## Minimum direct gap of MgPbS2 (R3m) as a function of pressure

This part of the data set records a search for the pressure that brings the minimum direct gap of MgPbS2 (R3m) to 1.679 eV, to within 0.008 eV, using calculations with PBEsol in Quantum ESPRESSO 7.5. The calculations start from crystal structures that had previously been relaxed with rev-vdW-DF2. Because runs are possible only at 0, 1.5, 3 and 6 GPa, any setting outside this list lies beyond what the data set can address.

A first calculation at 6 GPa returns 1.516 eV. The search began at one end of the settings, where the result turned out too low. Only one direction was left open after that, and the following run, at 1.5 GPa, gave 1.640 eV. Drawing a straight line through the two most recent results puts the target at about 0.1 GPa. The closest setting that can be used is 0 GPa, which gives 1.679 eV. This is within the tolerance of the target, so the search ended here after three runs.

The table below lists every run described above in the order in which it was carried out.

```
pressure (GPa)  minimum direct gap (eV)
6                                 1.516
1.5                               1.640
0                                 1.679
```